Mg2PBr (P-6m2): finding the shear strain between [1-100] and [11-20] that gives a chosen band gap

We seek the shear strain between [1-100] and [11-20] at which the band gap of Mg2PBr (P-6m2) comes to 2.801 eV, within 0.004 eV. Each run is a calculation with GLLB-SC in GPAW. A separate relaxation with PBEsol supplied the crystal structures. Calculations can be run only at the settings 0, +1.5, +3 and +4.5 %.

At +3 %, the calculation yields 2.836 eV. The value exceeds the target. To learn the direction, we try +1.5 %, which gives 2.866 eV. A straight line through the last two runs reaches the target at about +4.7 %. The nearest available setting is +4.5 %, and it gives 2.803 eV. This meets the target of 2.801 eV. The setting is +4.5 %, with a value of 2.803 eV, found after three runs.

For reference, the next table records every run in this section. The rows follow the order in which the runs were made.

```json
[
  {"strain (%)": 3, "band gap (eV)": 2.836},
  {"strain (%)": 1.5, "band gap (eV)": 2.866},
  {"strain (%)": 4.5, "band gap (eV)": 2.803}
]
```